Selection among films with (001) faces by ionisation energy

Among 11 films with (001) faces we look for a crystal whose ionisation energy is 7.90 eV to within 0.20 eV. Each candidate is calculated separately with LAK, using VASP. The structures were not relaxed with the method used here but were obtained earlier with PBEsol. Earlier calculations have already determined the band gap of each candidate. These values are listed here.

| candidate | crystal structure | film | band gap (eV) |
|---|---|---|---|
| NaAsBrF5(001) | – | 8 Å, Br at the surface | 3.7 |
| NaAsF6(001) | – | 8 Å, F at the surface | 6.3 |
| BaO(001) | rock salt | 11.2 Å | 2.3 |
| BaSeS3(001) | P2_1/m | 13.6 Å | 1.6 |
| Ge2SnO6(001) | C2/c | 8.0 Å | 1.6 |
| LiNbO3(001) | C2/c | 19.6 Å | 3.0 |
| SrCO3(001) | Pnma | 12.6 Å | 4.4 |
| ZrHfO4(001) | P2_1 | 10.5 Å | 2.5 |
| LiCl(001) | rock salt | 7.7 Å | 6.7 |
| ScAlN2(001) | I4_1/amd | 4.2 Å | 1.4 |
| Ti5Se2O8(001) | – | 12 Å, Se at the surface | 0.8 |

Earlier results for films with (001) faces show that those with a larger band gap mostly have a higher ionisation energy. This guides the choice of candidates. For NaAsF6(001), chosen first, the result is 10.50 eV. This is too high, so a crystal with a smaller band gap is taken next: NaAsBrF5(001), with 3.7 eV. It gives 7.84 eV. Since this value is within the tolerance of the target, the crystal is the one sought, found after two runs.